Calculations with PBE in GPAW were used to find at which biaxial strain in the (001) plane the in-plane stress of Si13Ge3 (Pm) came to 1.630 GPa, within 0.300 GPa. The available settings were limited to -1.5, -0.75, +0.75 and +1.5 %, and no runs were made at other values.

Starting at -0.75 %, the calculation returned -1.582 GPa.

It was known that more stretching needs more tensile stress. As the value was too low, +0.75 % was chosen next, and it gave 1.435 GPa.

The target of 1.630 GPa was thereby met within the tolerance, and the search ended after two runs.